Among 12 crystals of 5 elements, we look for one with an effective electron mass of 0.157 mₑ within 0.020 mₑ, calculating the effective electron mass with PBE in VASP for one candidate at a time.

Previous calculations already determine the band gap for every candidate, which the table summarises.

| candidate | structure | band gap (eV) |
|---|---|---|
| Bi3SbPClO4 | Cm | 1.04 |
| Ba2CaZr2HfO9 | Amm2 | 3.35 |
| BaNa2MgN2O8 | P-3 | 4.39 |
| Ag10P2S8ICl3 | Cm | 1.27 |
| RbKMg4As2S2 | C222 | 0.96 |
| MgZnCd2Sn4O12 | R3 | 1.34 |
| ScAlGa4In2O12 | P1 | 1.76 |
| SrMgTaAlO6 | F-43m | 1.89 |
| YInSiGeO7 | P1 | 3.10 |
| Ba2CaZrHf2O9 | Amm2 | 3.44 |
| GaInSiGeO7 | P1 | 2.53 |
| NaLaHfPbO6 | F-43m | 2.49 |

Earlier results establish a rule that holds for crystals of 5 elements: the band gap and the effective electron mass mostly rise together. This rule steers the search.

We begin with SrMgTaAlO6, which gives 0.366 mₑ. Since the result is too high, the next candidate has a smaller band gap. We choose RbKMg4As2S2 (0.96 eV) and obtain 0.163 mₑ. With this value within the tolerance, the search has found its crystal after two runs.